For Si3SnO8 (Pmm2), the strain along [001] under uniaxial stress is sought that yields a transverse strain of 0.7 %, with a tolerance of 0.1 %. Answers are obtained from PBE calculations carried out with the unnamed code. The set of settings at which runs were possible comprises -2, -1, +1 and +2 % and no others.

At +1 %, the first result is -0.4 %. The current value is too low. As a crystal that is stretched in one direction usually shrinks across it, the appropriate next setting is -1 %, for which the calculation returned 0.4 %. A linear estimate from the last two runs gives about -1.7 %. The nearest setting that can be used is -2 %, yielding 0.7 %. With this result inside the tolerance, the search is complete after three runs in total.